# Density among crystals of space group P2/m

The search looks among 11 crystals of space group P2/m for one with a density of 7.0 g/cm³ ± 0.3 g/cm³. Candidates are calculated one by one with MACE-MPA-0 in MACE 0.3.16.

The following table gives the known mean atomic mass of every candidate.

```
candidate      mean atomic mass (u)
HfTiTa4Nb4C10                    72
Co2PtRh                         104
ScAlCu2O4                        33
Cd4SiGeO8                        48
CaGa2C2                          41
La4Se3O3                         84
Mg4HfSnO8                        37
Al8Cd2NiPt                       58
SiGeSn2O8                        39
AgW3                            165
HfPtP2Cl2                        84
```

Among crystals of space group P2/m, a higher mean atomic mass has mostly gone with a higher density in earlier results, and the search uses this as a guide.

First, AgW3 is calculated. Its density is 17.0 g/cm³. Too high. Next is HfTiTa4Nb4C10, whose mean atomic mass is lower at 72 u. Result: 10.6 g/cm³. Above target, so the search moves to Mg4HfSnO8, with a lower mean atomic mass (37 u), and obtains 5.3 g/cm³. A linear estimate from the last two results points to a mean atomic mass near 48 u. The closest remaining candidate is Cd4SiGeO8, at 48 u, with 6.9 g/cm³. This is the crystal the search was looking for.